**Tuning the minimum direct gap of GeSnSe2 (Pmn2_1) by strain along [100] under uniaxial stress**

The aim is to find the strain along [100] under uniaxial stress at which GeSnSe2 (Pmn2_1) has a minimum direct gap of 0.729 eV, within 0.004 eV. Method: rev-vdW-DF2 in CP2K. The search is limited to -0.5, 0, +0.5 and +1 %, as runs at other settings are not possible.

First run: 0 %, result 0.800 eV.

Too high. One point gives no direction, so the next run is at +1 %, with 0.731 eV.

This meets the target of 0.729 eV within the tolerance, and the search ends after two runs.